**Screening crystals of space group Immm that contain nitrogen for a target longitudinal speed of sound**

We search 10 crystals of space group Immm that contain nitrogen for one with a longitudinal speed of sound of 7.9 km/s (to within 0.1 km/s), calculating candidates one by one with PET-MAD-S 1.6 in UPET. The mean atomic mass is already known for each candidate and is listed below.

| candidate | mean atomic mass (u) |
|---|---|
| HfTi2CN2 | 52.4 |
| Ti3V2N5 | 31.6 |
| AlIn2N3 | 49.8 |
| AlGa2N3 | 34.7 |
| Hf2VCN2 | 74.7 |
| ScTi2N3 | 30.5 |
| Y2In3N5 | 59.2 |
| Sc2InN3 | 41.1 |
| HfTi2N3 | 52.7 |
| YSc4N5 | 33.9 |

In earlier results for crystals of space group Immm that contain nitrogen, candidates with a higher mean atomic mass were mostly those with a lower longitudinal speed of sound. This informs which one we try next.

1. ScTi2N3 comes first, and its longitudinal speed of sound is 9.6 km/s.
2. The value is above the target. The next candidate should have a higher mean atomic mass. AlIn2N3 has 49.8 u, and it gives 7.1 km/s.
3. Fitting a straight line to the last two results gives a mean atomic mass near 43.6 u. Running Sc2InN3, at 41.1 u, yields 7.9 km/s.

This is the crystal we were after, which completes the search.